Which of these 8 crystals that contain indium has a Young's modulus of 66.43 GPa, give or take 7.00 GPa? We work through them one by one with PBE runs in Quantum ESPRESSO 7.5.

The table below gives the formation energy of each candidate, taken from earlier calculations.

| candidate | structure | formation energy (eV/atom) |
|---|---|---|
| Al3InSb4 | P-43m | -0.15 |
| GaInP2 | P-4m2 | -0.31 |
| Al3InN4 | P-43m | -0.95 |
| LiIn2Ru | Heusler | -0.13 |
| YAlInN3 | P3m1 | -0.70 |
| ScInN2 | P-4m2 | -0.76 |
| Al2GaInSb4 | P-42m | -0.15 |
| YScInN3 | I4mm | -1.06 |

Among crystals that contain indium, a higher formation energy mostly goes with a lower Young's modulus in earlier results. We use that to guide the choice.

We started with YScInN3. Its Young's modulus comes out at 248.47 GPa. Too high, so we chose Al2GaInSb4, with a higher formation energy of -0.15 eV/atom. It gives 65.86 GPa. Al2GaInSb4 does it, with 65.86 GPa. That is two runs in total.